Which of 14 films with (001) faces that contain iron has a net spin moment per atom of 2.58 μB, within 0.06 μB? We calculate the net spin moment per atom with PBE in VASP, one candidate at a time. The crystal structures had been relaxed with PBEsol before these calculations.

Earlier calculations give the density of states near the Fermi level of each candidate, listed in the table below.

```json
[
  {"candidate": "FeCo3(001)", "crystal structure": "–", "film": "14 Å, Fe at the surface", "DOS within 0.2 eV of the Fermi level (states/eV per atom)": 1.159},
  {"candidate": "CrFe2MoSi4(001)", "crystal structure": "–", "film": "9 Å, Cr at the surface", "DOS within 0.2 eV of the Fermi level (states/eV per atom)": 0.724},
  {"candidate": "FeF2(001)", "crystal structure": "rutile", "film": "4.2 Å", "DOS within 0.2 eV of the Fermi level (states/eV per atom)": 0.711},
  {"candidate": "FeCo2(001)", "crystal structure": "I4/mmm", "film": "21.3 Å", "DOS within 0.2 eV of the Fermi level (states/eV per atom)": 1.010},
  {"candidate": "FeCo(001)", "crystal structure": "–", "film": "8 Å, Fe at the surface", "DOS within 0.2 eV of the Fermi level (states/eV per atom)": 0.809},
  {"candidate": "Cd3Fe2O5(001)", "crystal structure": "–", "film": "12 Å, Fe at the surface", "DOS within 0.2 eV of the Fermi level (states/eV per atom)": 0.824},
  {"candidate": "FeB(001)", "crystal structure": "Pnma", "film": "4.0 Å", "DOS within 0.2 eV of the Fermi level (states/eV per atom)": 0.388},
  {"candidate": "FeOsMoB4(001)", "crystal structure": "–", "film": "12 Å, Os at the surface", "DOS within 0.2 eV of the Fermi level (states/eV per atom)": 0.473},
  {"candidate": "FeCo2Ru(001)", "crystal structure": "–", "film": "8 Å, Ru at the surface", "DOS within 0.2 eV of the Fermi level (states/eV per atom)": 1.025},
  {"candidate": "MgFe2O3(001)", "crystal structure": "I4/mmm", "film": "19.3 Å", "DOS within 0.2 eV of the Fermi level (states/eV per atom)": 0.479},
  {"candidate": "FeMoSi2(001)", "crystal structure": "P2_1", "film": "4.7 Å", "DOS within 0.2 eV of the Fermi level (states/eV per atom)": 0.887},
  {"candidate": "FeCo2Pt(001)", "crystal structure": "–", "film": "9 Å, Fe at the surface", "DOS within 0.2 eV of the Fermi level (states/eV per atom)": 0.948},
  {"candidate": "Fe7Mo2(001)", "crystal structure": "–", "film": "13 Å, Mo at the surface", "DOS within 0.2 eV of the Fermi level (states/eV per atom)": 1.007},
  {"candidate": "Fe(001)", "crystal structure": "bcc", "film": "7.2 Å", "DOS within 0.2 eV of the Fermi level (states/eV per atom)": 1.177}
]
```

Earlier results for films with (001) faces that contain iron show that those with a higher density of states near the Fermi level mostly have a larger net spin moment per atom. We use this to guide the choice.

1. For FeCo2Ru(001), our first candidate, the calculation gives 1.86 μB.
2. The value is too low, so we choose Fe(001), which has a higher density of states near the Fermi level of 1.177 states/eV per atom. The calculation gives 2.57 μB.

We are within the tolerance now, so the search stops here with this crystal after two runs.